# Status of the search among films with (11-20) faces for a wanted electron affinity

I have 9 films with (11-20) faces to choose from, and I want one with an electron affinity of 4.4 eV within 0.1 eV. I compute the electron affinity for one candidate at a time, with WC in GPAW. For the structures I used geometries previously relaxed with PBEsol. For each candidate, the band gap from earlier calculations is listed below.

| candidate | crystal structure | film | band gap (eV) |
|---|---|---|---|
| Zn2TeS(11-20) | R3m | 6.1 Å | 1.8 |
| BaCaS2(11-20) | R-3m | 6.3 Å | 1.4 |
| AlP(11-20) | wurtzite | 7.7 Å | 1.8 |
| B2CS(11-20) | R3m | 8.7 Å | 0.6 |
| In3SbPN(11-20) | P3m1 | 4.0 Å | 1.5 |
| AlGaInP3(11-20) | P3m1 | 5.9 Å | 0.5 |
| Cd2AsCl(11-20) | P3m1 | 6.6 Å | 1.0 |
| GaBSb2(11-20) | R3m | 4.0 Å | 1.0 |
| LiGaO2(11-20) | R-3m | 5.8 Å | 2.6 |

To choose the next candidate, I relied on earlier results for films with (11-20) faces: in these, a larger band gap mostly comes with a smaller electron affinity.

Starting with AlP(11-20), I get 4.1 eV for the electron affinity.

The value is below the target. I therefore chose In3SbPN(11-20), with its smaller band gap of 1.5 eV, and got 3.5 eV.

The rule of thumb failed for In3SbPN(11-20), whose result moved away from the target. The band gap alone does not settle it, so the search continues. Since the result is too low, I moved to AlGaInP3(11-20), whose band gap is smaller at 0.5 eV. The result is 4.9 eV.

Since the result is too high, I moved to Cd2AsCl(11-20), whose band gap is larger at 1.0 eV. The result is 4.3 eV.

This crystal is the one that matches the target of 4.4 eV, so the search is complete.